A mean nearest-neighbour distance of 2.179 Å, within 0.010 Å, is sought among 11 crystals of space group I4/mcm that contain oxygen. For this purpose, the candidates are calculated individually with SevenNet at the SevenNet-0+D3(BJ) level. The following table gives the known mean atomic mass of each candidate.

```json
[
  {"candidate": "LaScO3", "mean atomic mass (u)": 46.37},
  {"candidate": "AlInO3", "mean atomic mass (u)": 37.96},
  {"candidate": "LaLuO3", "mean atomic mass (u)": 72.38},
  {"candidate": "SrTiO3", "mean atomic mass (u)": 36.70},
  {"candidate": "SrZrO3", "mean atomic mass (u)": 45.37},
  {"candidate": "AlBiO3", "mean atomic mass (u)": 56.79},
  {"candidate": "LuAlO3", "mean atomic mass (u)": 49.99},
  {"candidate": "SrSnO3", "mean atomic mass (u)": 50.87},
  {"candidate": "LaAlO3", "mean atomic mass (u)": 42.78},
  {"candidate": "SrHfO3", "mean atomic mass (u)": 62.82},
  {"candidate": "ScAlO3", "mean atomic mass (u)": 23.99}
]
```

Candidates were chosen with reference to earlier results for crystals of space group I4/mcm that contain oxygen, which show that a higher mean atomic mass mostly goes with a larger mean nearest-neighbour distance.

Starting with LuAlO3, a value of 1.945 Å is obtained.

As the value falls short of the target, a candidate with a higher mean atomic mass is chosen, namely LaLuO3 (72.38 u), which yields 2.214 Å.

With the result above the target, SrHfO3 is selected next for its lower mean atomic mass of 62.82 u. This yields 2.184 Å.

As this value lies within the tolerance of the target, the search among the crystals was concluded with this candidate.